### Matching a wanted volume per atom within crystals that contain aluminium

This part records a search among 16 crystals that contain aluminium for a volume per atom of 10.217 Å³, within 0.600 Å³. Each candidate was calculated on its own with PET-MAD-S 1.6 in UPET.

For all candidates the mean atomic mass was known beforehand, as listed here.

```
candidate    structure  mean atomic mass (u)
Zr6Al16Co7       Fm-3m                 47.99
TiTaAl2         P4/mmm                 70.70
AlTlCu2SeS3         P1                 66.70
NbAl10W           P321                 45.55
LuAl3C3       P6_3/mmc                 41.71
Al7GaSb4As4         Cm                 65.33
YSc6AlN8         Fm-3m                 31.11
Al5GaN6           P3m1                 24.06
Al2PtRu         P4/mmm                 87.53
AlGa2InP2N2         P2                 46.40
Li6AlSn5          P3m1                 55.18
Ta2NbAl12W        Pmmm                 60.15
Al2CuRh           P4mm                 55.10
Al5Sb2As3           Cm                 60.32
YSc4AlN6          C2/m                 31.65
TiAlRu2        Heusler                 69.25
```

For crystals that contain aluminium, the earlier data suggest a pattern: the mean atomic mass and the volume per atom mostly rise together. So when I needed a larger volume per atom, I looked at candidates with a higher mean atomic mass.

I started with YSc4AlN6, whose volume per atom came out as 11.428 Å³. The value lies above the target, so I went on to Al5GaN6, whose mean atomic mass is lower (24.06 u). It gave 10.572 Å³. That matches the target of 10.217 Å³ within the tolerance, which makes this crystal the one sought. The search took two runs.